The aim is to find the thickness of a film with (010) faces at which AlIn2N3 (Imm2) has an ionisation energy of 5.192 eV within 0.002 eV, using PBEsol calculations in GPAW. Runs are available only at 5.1, 10.2, 15.2 and 20.3 Å.

Run 1 at 10.2 Å: 5.168 eV. Below target. A second point at 15.2 Å is needed to see the direction and gives 5.185 eV. The last step went the right way but not far enough, so the next run is at 20.3 Å. It gives 5.191 eV. The search is complete after three runs, since this value is within the tolerance.

For reference, the runs are listed below in the order performed.

| thickness (Å) | ionisation energy (eV) |
|---|---|
| 10.2 | 5.168 |
| 15.2 | 5.185 |
| 20.3 | 5.191 |